We look for the volume per atom that brings the pressure of Y (Pm-3m) to 0.9 GPa, allowing a tolerance of 0.3 GPa. The calculations use RPBE in VASP 6.6.1. Since calculations could be done at 32.33, 33.799, 35.269, 38.208, 39.678 and 41.147 Å³ only, the question must be answered among these values.

The search opens with a run at 33.799 Å³, which gives 2.2 GPa. 38.208 Å³ is the next choice: the value is too high, and a smaller volume means a higher pressure. It yields -1.0 GPa.

A linear estimate based on the last two results gives about 35.6 Å³. The closest setting available is 35.269 Å³, and there the result is 1.0 GPa. This lies within the tolerance, so 0.9 GPa counts as reached after three runs in total.